### Finding the biaxial strain in the (0001) plane for a target volume per atom in AlInO3 (R3c)

This run series determines the biaxial strain in the (0001) plane at which the volume per atom of AlInO3 (R3c) reaches 10.764 Å³, within 0.030 Å³. Each run is a PET-OMat-S calculation in UPET. Calculations are restricted to the settings -2, -1, 0, +1 and +2 %.

Run one uses 0 %. It yields 10.544 Å³. The value so far is too low. Since stretching a crystal usually gives it more volume, the next setting is taken from the side this points to. That setting is +1 %. It gives 10.678 Å³.

The last two results define a straight line. This line meets the target at about +1.6 %. The next run uses the nearest setting, +2 %, and gives 10.823 Å³. Between +1 % and +2 % there is no further setting to try. The target of 10.764 Å³ falls between their two results, but both miss the tolerance. The best available setting is +2 %, which gives 10.823 Å³. A linear estimate puts the target at roughly +1.6 %.